Matching a wanted density within a set of crystals that contain gallium

Which of 13 crystals that contain gallium has a density of 3.1 g/cm³, within 0.1 g/cm³? We calculate the density for one candidate at a time, with PW91 in SIESTA.

The mean atomic mass is already known for every candidate. The table lists it.

\begin{tabular}{lrr}
\hline
candidate & structure & mean atomic mass (u) \\
\hline
SrCa2Ga3Ge3H3 & R3 & 49.82 \\
SrGaSiH & P3m1 & 46.61 \\
GaN & wurtzite & 41.87 \\
GaInSbP & Pmm2 & 84.32 \\
GaInAg2Te4 & Ama2 & 113.84 \\
AlGaBiSb & P3m1 & 106.86 \\
Ga3In2P5 & R3m & 59.37 \\
LiHf2GaO6 & Pmm2 & 52.96 \\
Ga3In2Sb4P & R3m & 95.68 \\
Ga4SbAsP2 & I-4 & 67.19 \\
GaH2F & P4/mmm & 22.68 \\
V3GaO6 & R3 & 31.85 \\
GaP & wurtzite & 50.35 \\
\hline
\end{tabular}

Among crystals that contain gallium, a higher mean atomic mass mostly goes with a higher density. Earlier results show this. It guides our choice.

We begin with Ga3In2Sb4P and obtain 5.1 g/cm³. This is too high. So we pick a crystal with a lower mean atomic mass: GaN, with 41.87 u. It gives 5.9 g/cm³. Against the rule of thumb, GaN takes us away from the target. The mean atomic mass is not the only factor. The search continues. To bring the value down, a candidate with a lower mean atomic mass is taken: GaH2F, at 22.68 u. The result is 3.1 g/cm³. This is the crystal we want. It took three runs to find it.